Finding a suitable minimum direct gap among crystals of space group Fmm2

In this example we search 14 crystals of space group Fmm2 for one with a minimum direct gap of 1.92 eV, within 0.09 eV. Each candidate's minimum direct gap is calculated in turn with r2SCAN in the unnamed code.

The table below lists the mean atomic mass of each candidate, which is already known.

| candidate | mean atomic mass (u) |
|---|---|
| CdCu2SiSe2S2 | 61.21 |
| ZnAg2GeSe2S2 | 71.98 |
| Sc2Ag2TeSe3 | 83.77 |
| Cs2PtCl3F3 | 69.36 |
| TiZnCu2Se2S2 | 57.80 |
| Li3PSe2S2 | 34.23 |
| Cs2PtBr3F3 | 84.18 |
| Zr2HfSnS2O6 | 53.31 |
| Na3PSe2S2 | 40.25 |
| Ga2Ag2TeSe3 | 89.96 |
| MgCu2SiSe2S2 | 50.19 |
| Cs2PtI3F3 | 99.84 |
| Ag2HgGeSe2S2 | 88.88 |
| Sc7AlN8 | 28.36 |

For crystals of space group Fmm2, earlier results suggest that the minimum direct gap is mostly smaller where the mean atomic mass is higher. This is our guide in choosing the next candidate.

We begin with Li3PSe2S2, which gives a minimum direct gap of 2.20 eV.

Too high. Following the rule of thumb, we move to a higher mean atomic mass and try Na3PSe2S2 (40.25 u), which gives 2.00 eV.

This is within the tolerance, so this crystal is the one we were looking for.